Task: find which of 15 crystals of space group C2/c has a volume per atom of 17.89 Å³, within 0.30 Å³. Volume per atom calculated one candidate at a time with PBE+U in VASP 6.6.1. Table of candidates with mean atomic mass, known in advance:

| candidate | mean atomic mass (u) |
|---|---|
| Cs3VGe2O7 | 54.4 |
| VZnF5 | 30.2 |
| MnB2O4 | 20.1 |
| MnSnF4 | 41.6 |
| LiCrFeF6 | 25.4 |
| SrNbFeO5 | 39.5 |
| Rb3LiMnO4 | 42.5 |
| Ta2MnFe2O8 | 50.5 |
| VAgGeO5 | 38.9 |
| Nb2FeCo2O8 | 37.5 |
| Ta2VCo2O8 | 50.7 |
| Ca3VCoO6 | 29.6 |
| Fe2Te3O8 | 47.9 |
| CaNbCrO5 | 33.1 |
| GdPd4As6 | 93.9 |

Guide for the search: in earlier results for crystals of space group C2/c, volume per atom mostly rises with mean atomic mass, a higher mean atomic mass going with a larger volume per atom.

1. Run 1, CaNbCrO5: volume per atom 13.77 Å³.
2. To bring the result up, Cs3VGe2O7 is calculated next, with a higher mean atomic mass of 54.4 u. It gives 21.54 Å³.
3. Linear estimate puts the mean atomic mass at about 44.4 u, so Rb3LiMnO4 (42.5 u) is next. It gives 18.85 Å³.
4. Linear estimate: mean atomic mass about 38.3 u. Closest remaining candidate VAgGeO5 (38.9 u): 12.29 Å³.
5. This is too low, so the next candidate has a higher mean atomic mass: MnSnF4, with 41.6 u. It gives 17.87 Å³.

This is the crystal sought. Search closed.